Calculations with SCAN in VASP were used to establish the pressure at which InAlN2 (P-6m2) attained a mean nearest-neighbour distance of 2.01 Å, with a tolerance of 0.01 Å. The grid of settings comprised 0, 4, 8 and 16 GPa only.

The initial setting was 0 GPa, giving 2.05 Å. The result was too high. It is known that pressure usually brings the atoms closer together. The search therefore moved to 4 GPa, and this run gave 2.04 Å.

From the last two points, a linear estimate put the target at roughly 16.0 GPa. The closest setting, 16 GPa, was used next and gave 2.01 Å. This was within the tolerance, and the search ended.